The task is to find the pressure at which ScAlGaInO6 (Cm) has a lattice parameter a of 12.84 Å, give or take 0.02 Å. We use PBE in VASP 6.6.1 and try one setting after another. Only 0, 2.5, 5 and 7.5 GPa are available as settings for the runs, and any answer must be chosen from among them.

Our first calculation, at 0 GPa, yields 12.89 Å. Since the result so far is too high and since pressure usually shortens the lattice parameters, the sensible next step is 5 GPa. Running it gives 12.71 Å.

From a linear estimate based on the latest two runs, the target should be reached at about 1.4 GPa. We choose 2.5 GPa as the nearest setting and obtain 12.80 Å. No setting hits the target 12.84 Å within the tolerance. It lies between the results for 0 GPa and 2.5 GPa, two neighbouring settings, and 2.5 GPa is the nearer of them, with 12.80 Å. A straight line between those two results would meet the target at about 1.4 GPa.